# Determination of the biaxial strain in the (100) plane yielding a specified mean nearest-neighbour distance for TaAlO4 (Pbcn)

For TaAlO4 (Pbcn), the biaxial strain in the (100) plane that brings the mean nearest-neighbour distance to 1.8962 Å within 0.0010 Å was sought through calculations with PBE in VASP. Runs are restricted to the settings -3, -2, -1 and 0 %.

The calculation at 0 %, the first of the series, gave 1.9050 Å. Because stretching a crystal usually moves its atoms apart, a value that is too high indicates on which side the next setting should lie. Accordingly, -1 % was tried, with a result of 1.8956 Å. The target of 1.8962 Å was thus met within the tolerance, and no further runs were made.